**Choosing a crystal with a set formation energy from a group of crystals of space group R-3m that contain arsenic**

I wanted to find out which of 13 crystals of space group R-3m that contain arsenic had a formation energy of -0.252 eV/atom, within 0.020 eV/atom. The candidates were calculated one at a time with PET-MAD-S 1.6 in UPET. The known mean atomic mass of the candidates is listed in the next table.

| candidate | mean atomic mass (u) |
|---|---|
| MgSiAs2 | 51 |
| Zn6As3P | 65 |
| Ca2AsI | 70 |
| Hg6As3P | 146 |
| LiSn2As2 | 79 |
| MgAl2As2 | 46 |
| MgSn2As2 | 82 |
| Pd3Pb2As | 135 |
| Sn4As3 | 100 |
| Cd6As3P | 93 |
| CdSn2As2 | 100 |
| Zn2AsI | 83 |
| MgIn2As2 | 81 |

Among crystals of space group R-3m that contain arsenic, a higher mean atomic mass had mostly come with a higher formation energy in earlier results, so this trend was followed when picking candidates.

1. I started with Zn2AsI, which gave -0.223 eV/atom.
2. The value was too high. The next candidate therefore had a lower mean atomic mass: MgIn2As2, with 81 u, which gave -0.420 eV/atom.
3. This was too low, so a crystal with a higher mean atomic mass was chosen next: MgSn2As2, whose mean atomic mass was 82 u. It gave -0.261 eV/atom.

This was the crystal that was being looked for, so the search ended.